Adjusting pressure to reach a set c-axis thermal expansion coefficient at 300 K for VB2 (P6/mmm)

Runs with PBEsol in Quantum ESPRESSO 7.5 are used to locate the pressure at which the c-axis thermal expansion coefficient at 300 K of VB2 (P6/mmm) equals 8.6 ×10⁻⁶/K, within 0.1 ×10⁻⁶/K. Runs can be set up at 0, 5, 10 and 15 GPa. Intermediate settings are not possible.

At 0 GPa the first run gives 9.3 ×10⁻⁶/K. The starting setting was the end of the available range, and its value was too high. The search can move in one direction only. Next: 10 GPa, giving 7.9 ×10⁻⁶/K. The last two runs, joined by a straight line, put the target near 5.0 GPa. At 5 GPa, the nearest setting, the result is 8.6 ×10⁻⁶/K. That meets the target 8.6 ×10⁻⁶/K within tolerance. Search stopped after three runs.

Below is a list of each run from first to last.

| pressure (GPa) | c-axis thermal expansion coefficient at 300 K (×10⁻⁶/K) |
|---|---|
| 0 | 9.3 |
| 10 | 7.9 |
| 5 | 8.6 |